# Screening crystals of four elements for a given effective electron mass

Question: which of 10 crystals of four elements has an effective electron mass of 0.59 mₑ, within 0.02 mₑ? The effective electron mass is calculated with AM05 in SIESTA, one candidate at a time. Geometries were not relaxed here. They were taken from a relaxation with PBEsol. Band gap for each candidate, from earlier calculations:

\begin{tabular}{lr}
\hline
candidate & band gap (eV) \\
\hline
Sr2NbGaO6 (P4/mmm) & 0.711 \\
YSc2InN4 (Pmm2) & 0.622 \\
Mg2SiSnO6 (Cc) & 2.213 \\
Li2TaNbO6 (R-3) & 2.741 \\
Mg4TeSe2S (P3m1) & 1.560 \\
Al2Ga3InN6 (P31m) & 2.197 \\
Sr2CaTi3O9 (P4/mmm) & 1.817 \\
YAl2GaN4 (Cm) & 2.185 \\
Zn5Te2Se2S (R3m) & 0.615 \\
ZnCdHgTe3 (Imm2) & 0.454 \\
\hline
\end{tabular}

For crystals of four elements, band gap and effective electron mass mostly rise together: a larger band gap, a larger effective electron mass. This guides which candidate comes next.

The first candidate is YSc2InN4. Its effective electron mass is 0.25 mₑ. Below the target. A larger band gap is needed, so Mg2SiSnO6 comes next, with 2.213 eV. Its result is 0.40 mₑ. That is too low. So the next candidate has a larger band gap: Li2TaNbO6, with 2.741 eV. It gives 0.59 mₑ. This crystal meets the target. Done.